Searching crystals of space group P3m1 for a given shear modulus

Search among 9 crystals of space group P3m1 for a shear modulus of 32.60 GPa, within 2.00 GPa. Each shear modulus is calculated separately, with PET-MAD-S 1.6 in UPET 0.3.1. Each candidate has a known volume per atom from earlier work. The values are these:

```
candidate  volume per atom (Å³)
Si3Sn4Pb9                 35.60
Ca2SbCl                   34.13
CuAuSnSb                  21.07
LuCuHgAs2                 21.86
Cu4TeSeS2                 19.62
Ge4SnC                    21.02
Cd4TeSe2S                 29.39
NbVCO                     10.08
AlBP2                     15.95
```

In crystals of space group P3m1, the shear modulus is mostly lower where the volume per atom is larger. Earlier results show this, and we use it to choose.

Start with LuCuHgAs2. Result: 28.44 GPa.

Too low. Next comes a crystal with a smaller volume per atom, Ge4SnC (21.02 Å³). Result: 33.71 GPa.

This crystal matches the target 32.60 GPa. The search stops after two runs.